At what biaxial strain in the (10-10) plane does the strain normal to the plane of LaCuO2 (R-3m) reach -1.2 %, within 0.2 %? We answer this with r2SCAN calculations in the unnamed plane-wave code. Only -1.6, -0.8, +0.8 and +1.6 % can be used as settings for the runs.

At -1.6 % the result is 1.5 %. Because a crystal that is stretched in a plane usually gets thinner across it, a result that is too high calls for a move towards +0.8 %. That run gives -0.7 %. From the last two runs, a linear estimate gives roughly +1.35 %. The run at +1.6 %, the closest available, yields -1.5 %. No setting meets the tolerance. The target of -1.2 % lies between the results for the neighbouring settings +0.8 % and +1.6 %, but neither is close enough. The closer is +1.6 %, at -1.5 %. A straight line between the two results reaches the target at about +1.30 %.